### Search for the pressure that yields a specified minimum direct gap in AlBiO3 (R3c)

The question addressed here is which pressure yields a minimum direct gap of 2.930 eV for AlBiO3 (R3c), within 0.006 eV. It is answered by LDA calculations in VASP 6.6.1. All calculations were performed on structures previously relaxed with PBEsol. Only the settings 0, 2.5, 5 and 10 GPa could be sampled in the runs.

The search is started at 0 GPa, which yields 2.964 eV. With the first run placed at the extreme setting and its value too high, all remaining candidates lay on one side. Of these, 2.5 GPa was calculated next and yielded 2.931 eV. The target value, 2.930 eV, is thus reached within the tolerance, and the search was stopped.